Calculations with LDA in GPAW 26.7.0 are used to determine the biaxial strain in the (0001) plane at which GaAlSb2 (R3m) has a volume per atom of 27.177 Å³, within 0.060 Å³. Because the runs were restricted to -3, -2, -1 and 0 %, intermediate settings are not considered here.

The first run, at -3 %, gives 26.777 Å³.

As the result is too low and stretching a crystal usually gives it more volume, the search moves to -1 %. That run gives 27.578 Å³.

Drawing a straight line through the two most recent results puts the target near -2.0 %. The closest setting that can be used, -2 %, yields 27.176 Å³.

With this value inside the tolerance, no further runs are needed.